The density of ZnAl3GaCdO8 (R3m) as a function of biaxial strain in the (0001) plane

Using MACE-MPA-0 in MACE 0.3.16, we search for the biaxial strain in the (0001) plane that gives ZnAl3GaCdO8 (R3m) a density of 5.08 g/cm³, within 0.01 g/cm³. Calculations were possible only at -1.5, -0.75, 0, +0.75 and +1.5 %.

The first run, at -1.5 %, gives 5.24 g/cm³. The value so far is too high. Since stretching a crystal usually lowers its density, the next setting should lie on the side that corrects this, so we try 0 %, which gives 5.13 g/cm³. A linear estimate from the last two runs puts the target near +0.68 %, so we run at +0.75 %, the closest setting available, and get 5.08 g/cm³. That is close enough to the target of 5.08 g/cm³, and the search stops after three runs.